Finding the share of Ni replaced by Ru that gives Ni4SiGe (Pmn2_1) a chosen density

Which share of Ni replaced by Ru gives Ni4SiGe (Pmn2_1) a density of 8.93 g/cm³, within 0.10 g/cm³? To find out, we calculate the density with r2SCAN in the unnamed code at several settings. We can carry out runs at 0, 25, 62.5, 75 and 100 % and at no other settings.

The first run, at 100 %, gives 10.45 g/cm³.

An extreme setting was used first, and it produced a value above what we want. The search can only go one way from there. The next run, with 62.5 %, gives 9.71 g/cm³.

A straight line through the last two runs reaches the target at about 23 %. The nearest setting available is 25 %, which gives 8.86 g/cm³.

The search is finished, since this value is close enough to 8.93 g/cm³. It took three runs.